This section determines the thickness of a film with (110) faces at which the work function of NiSi2 (fluorite) reaches 4.612 eV, within 0.006 eV. The answer is obtained from r2SCAN calculations in the unnamed code. The available runs are restricted to the settings 3.8, 7.6, 11.4 and 15.2 Å.

A first calculation at 3.8 Å gives 4.517 eV.

Because the initial run was made at the extreme setting and its value was too low, the search could continue in one direction only. At 11.4 Å the value is 4.642 eV.

Since the results at 3.8 Å and 11.4 Å bracket the target, 7.6 Å, which lies between them, is chosen next. It yields 4.613 eV.

This lies within the tolerance, and the search is complete after three runs.